Among 13 crystals that contain gallium, one with a minimum direct gap of 1.5 eV within 0.1 eV is sought. Candidates are calculated one after another using vdW-DF-cx in SIESTA 5.4.2. From earlier calculations, the candidates have the following values of volume per atom.

```
candidate          volume per atom (Å³)
MgGa2GeN4 (I-4)                   11.87
GaIn3O6 (R3)                      12.19
GaInO3 (C2/m)                     11.85
SrLaGaO4 (I4mm)                   13.36
AlGa2As3 (I-4m2)                  23.63
Ga4TeSe3 (P3m1)                   26.67
ZnGa4CdO8 (F-43m)                 11.22
GaAlAs2 (Cm)                      23.56
GaBO3 (R-3c)                       8.76
GaInS2 (P6_3mc)                   23.90
GaIn5P6 (P-4m2)                   25.26
GaAlSb2 (P-4m2)                   29.73
Al2Ga2InP5 (Imm2)                 21.79
```

Earlier results for crystals that contain gallium show that those with a larger volume per atom mostly have a smaller minimum direct gap. This trend guides the choice of candidates.

Calculated first, GaInS2 has a minimum direct gap of 1.0 eV.

The value lies below the target. The search therefore moves to Al2Ga2InP5, with a smaller volume per atom of 21.79 Å³, and obtains 1.5 eV.

With its result inside the tolerance, this crystal is the one sought, and no further candidates are examined.